At which pressure does the density of ZrHfNbVO8 (I-4) reach 6.824 g/cm³, within 0.010 g/cm³? This is determined by calculations with MACE-MPA-0 in MACE. Only the settings 0, 1.5, 3, 4.5 and 6 GPa are available for calculation.

The first run is made at 0 GPa. Result: 6.692 g/cm³. Because pressure raises the density, and the value obtained so far is too low, the search was moved to 3 GPa. This run gave 6.827 g/cm³. This falls within the tolerance, so no further settings were tried. The interpolated setting for 6.824 g/cm³ is about 2.93 GPa.